**Setting the biaxial strain in the (10-10) plane to obtain a target volume per atom for Mg3ZnO4 (R-3m)**

Our question concerns Mg3ZnO4 (R-3m): what biaxial strain in the (10-10) plane brings its volume per atom to 9.66 Å³, give or take 0.02 Å³? To find out, we run optB88-vdW calculations in SIESTA. The set of possible settings is fixed: runs can be made at -2.25, -1.5, -0.75 and 0 %, but not at any other value.

A first run at 0 % gives a value of 9.77 Å³. Our current result is too high, and we know that stretching a crystal usually gives it more volume. This tells us which side of the range to search, and the next run, with −1.5 %, gives 9.55 Å³. Fitting a straight line through the last two runs, we expect the target at about −0.75 %, so the next run is at −0.75 %, the nearest possible setting. It gives 9.66 Å³. The result is within the accepted tolerance, so we can stop.

The following table gathers the runs just described, keeping the order in which they were done.

```
strain (%)	volume per atom (Å³)
0	9.77
-1.5	9.55
-0.75	9.66
```